The search runs over 9 crystals that contain tungsten. The target density is 6.209 g/cm³, within 0.200 g/cm³. One candidate at a time gets an r2SCAN calculation in VASP 6.6.1.

One thing is known in advance: the mean atomic mass. This table gives it for each candidate.

| candidate | mean atomic mass (u) |
|---|---|
| WMo3N2 (Cm) | 83 |
| WSnO4 (P2_13) | 61 |
| Ti2W2SiC3 (P-3m1) | 66 |
| TiW3Si8 (Immm) | 69 |
| ZrTiW12 (Cmmm) | 168 |
| Ir3WO8 (Immm) | 74 |
| Mg6WSeO12 (R-3) | 30 |
| TiTaWC3 (I4mm) | 75 |
| WPbO5 (Pm) | 67 |

For crystals that contain tungsten, a higher mean atomic mass mostly goes with a higher density. That is what earlier results show. So it guides which candidate we pick.

1. We calculate Ti2W2SiC3 first and get 9.516 g/cm³.
2. Too high. We move to Mg6WSeO12, whose mean atomic mass is lower at 30 u. That gives 4.767 g/cm³.
3. That is too low. So we want a crystal whose mean atomic mass is higher. We take WSnO4, with a mean atomic mass of 61 u. It gives 6.141 g/cm³.

This is close enough to 6.209 g/cm³. So this crystal is the one we wanted.